**WMo5 (C2/m): density of states near the Fermi level as a function of thickness of a film with (100) faces**

Which thickness of a film with (100) faces gives WMo5 (C2/m) a density of states near the Fermi level of 0.89 states/eV per atom? The tolerance is 0.02 states/eV per atom. Runs with r2SCAN in VASP 6.6.1 settle this. The permitted settings are 3.8, 7.7, 11.5 and 15.4 Å. Runs at other settings are not possible.

Run one is at 3.8 Å. It gives 1.09 states/eV per atom. The opening run used the extreme setting at one end. Its value lay above the target. The remaining candidates all lie on one side of it. Of these, 11.5 Å comes next. It yields 0.69 states/eV per atom.

The results at 3.8 Å and 11.5 Å bracket the target. A run at 7.7 Å lies between them. Its value is 0.90 states/eV per atom. This value counts as a match for the target of 0.89 states/eV per atom. The search ends here.

The following table records each run described above, from first to last.

| thickness (Å) | DOS within 0.2 eV of the Fermi level (states/eV per atom) |
|---|---|
| 3.8 | 1.09 |
| 11.5 | 0.69 |
| 7.7 | 0.90 |